Target: a band gap of 1.814 eV ± 0.200 eV, among 13 crystals of three elements. Each band gap is calculated individually with HSE06 in VASP. The candidates and their known mean atomic masses are listed here.

| candidate | structure | mean atomic mass (u) |
|---|---|---|
| CsNa2P | Heusler | 52 |
| MgCN2 | I-42d | 16 |
| Ca5TeSe4 | I4/m | 64 |
| AlAgO2 | I-42d | 42 |
| Sc2TeS2 | Immm | 56 |
| AlInP2 | P3m1 | 51 |
| Sc2SeC | R3m | 45 |
| Si3SnO8 | P3 | 28 |
| CaCu2Te2 | P-3m1 | 84 |
| TaCo2Ru | P4/mmm | 100 |
| SrMg2Sb2 | P-3m1 | 76 |
| MgSnO3 | Cmcm | 38 |
| NaBeSb | P6_3/mmc | 51 |

In earlier results for crystals of three elements, the band gap is mostly smaller where the mean atomic mass is higher. The search relies on this within these crystals.

First, AlAgO2 is calculated, giving a band gap of 2.324 eV.

Too high. The next candidate, AlInP2, has a higher mean atomic mass of 51 u and gives 2.205 eV.

A linear estimate from the last two results points to a mean atomic mass near 81 u. The closest remaining candidate is CaCu2Te2, at 84 u, with a result of 1.948 eV.

With this result, the sought crystal is found and the search is complete.